### NiPtSi2 (Pmn2_1): strain along [010] under uniaxial stress required for a target density

The density of NiPtSi2 (Pmn2_1) is to be brought to 9.31 g/cm³ (tolerance 0.01 g/cm³) by varying the strain along [010] under uniaxial stress. Each run uses PBE in VASP. Settings that can be run are limited to -3, -1.5, 0, +1.5 and +3 %.

At -3 % the first run gives 9.36 g/cm³. Value too high at this point. Because stretching a crystal usually lowers its density, the correction points toward 0 %. Run at 0 %: 9.27 g/cm³. The last two runs, joined by a straight line, put the target near -1.3 %. At -1.5 %, the nearest setting, the result is 9.31 g/cm³. Search complete after three runs: -1.5 %, with 9.31 g/cm³.